Using VASP with PBEsol, we search for the biaxial strain in the (0001) plane at which the density of states near the Fermi level of MoP (WC type) equals 0.41 states/eV per atom to within 0.01 states/eV per atom. For this question, results are available only for 0, +1.2, +2.4 and +3.6 %.

The first run, at 0 %, gives 0.38 states/eV per atom.

Since the first run sat at an extreme setting and gave too low a value, only one direction is left to search. The next run used +1.2 %. It gave 0.41 states/eV per atom.

This is within the tolerance, so the search ends here.